This entry searches 13 crystals that contain selenium for a maximum zone-centre phonon frequency without LO shift of 264 cm⁻¹, within 7 cm⁻¹. Each candidate is calculated in turn with PBE in the unnamed plane-wave code. Earlier calculations give the mean nearest-neighbour distance of each candidate. They are listed below.

| candidate | structure | mean nearest-neighbour distance (Å) |
|---|---|---|
| CsSe2O6 | Fd-3m | 2.02 |
| Ge3Se2S | Immm | 2.77 |
| ZnPbSeS | R3m | 2.50 |
| GaInSe3 | R-3 | 2.62 |
| SnPb3Te3Se | P4/mmm | 3.18 |
| Ge4Se3S | Pm-3m | 2.81 |
| GeBiSbSe4 | I-4m2 | 2.86 |
| CaMgGeSe3 | P-6 | 2.70 |
| CdPb3TeSe3 | Cm | 2.88 |
| Nb2Se5 | C2/m | 2.43 |
| CdHg3SeS3 | Amm2 | 2.60 |
| ZnCdSeS | Pmm2 | 2.46 |
| Pb4TeSeS2 | R3m | 3.07 |

Earlier data on crystals that contain selenium link the mean nearest-neighbour distance to the maximum zone-centre phonon frequency without LO shift. A larger mean nearest-neighbour distance there mostly means a lower maximum zone-centre phonon frequency without LO shift. This directs the search. Starting with GeBiSbSe4 gives 132 cm⁻¹. Too low. ZnPbSeS is chosen next for its smaller mean nearest-neighbour distance of 2.50 Å. The result is 298 cm⁻¹. By a straight line through the last two results, the target lies at a mean nearest-neighbour distance of about 2.57 Å. Among those not yet calculated, CdHg3SeS3 is closest, with 2.60 Å. Its result is 260 cm⁻¹. This crystal is the one sought. The search ends.